A search among crystals that contain tin for a prescribed effective electron mass

Among 11 crystals that contain tin, we seek one with an effective electron mass of 0.118 mₑ to within 0.020 mₑ, calculating the effective electron mass with WC in GPAW for one candidate at a time. Earlier calculations provide the band gap for every candidate, as summarised in the following table.

```
candidate	structure	band gap (eV)
SnSiO4	P-4m2	1.460
ZnSnP2	I-42d	0.778
Si5SnC6	P31m	2.325
Ba3SnO4	Amm2	1.481
K2SnCl6	Fm-3m	2.399
SnSiO4	Cmmm	2.138
KSnAs	P6_3mc	0.398
SiSn	zinc blende	0.459
CaSnO3	cubic perovskite	1.775
SiSn6O8	F-43m	1.292
SnSiO4	I-4	3.345
```

Among crystals that contain tin, previous calculations show that a larger band gap generally accompanies a larger effective electron mass. The selection is informed by this correlation.

For the first candidate, SnSiO4 (I-4), the calculated effective electron mass is 0.613 mₑ.

As this exceeds the target, a crystal with a smaller band gap is chosen next: CaSnO3, with 1.775 eV, which gives 0.224 mₑ.

The last two results, joined by a straight line, point to a band gap of about 1.347 eV. Among the candidates left, SiSn6O8 is nearest, with 1.292 eV, and gives 0.448 mₑ.

The calculation for SiSn6O8 runs against the rule of thumb, moving away from the target, so the band gap cannot be the only guide. We continue with the remaining candidates. With the value too high, a smaller band gap is sought, and KSnAs (0.398 eV) is selected. It returns 0.099 mₑ.

Agreement with 0.118 mₑ is achieved within the tolerance, identifying this crystal as the one sought.